## Search over pressure for a target transverse speed of sound of LiCl (rock salt)

For LiCl (rock salt), the pressure was sought at which the transverse speed of sound equalled 3.657 km/s to within 0.030 km/s. The transverse speed of sound was calculated with PBE using Quantum ESPRESSO. Only the settings 0, 2.5, 5 and 7.5 GPa were accessible to the calculations.

The initial setting was 0 GPa, for which 3.144 km/s was obtained. Since the first run already lay at an end of the range and fell below the target, the remaining choices lay on a single side. The search moved to 2.5 GPa, where the result was 3.434 km/s. A linear estimate put the target at approximately 4.4 GPa. The closest setting that could be used was 5 GPa, where the result was 3.645 km/s. The value was within the tolerance, so the search concluded after three runs.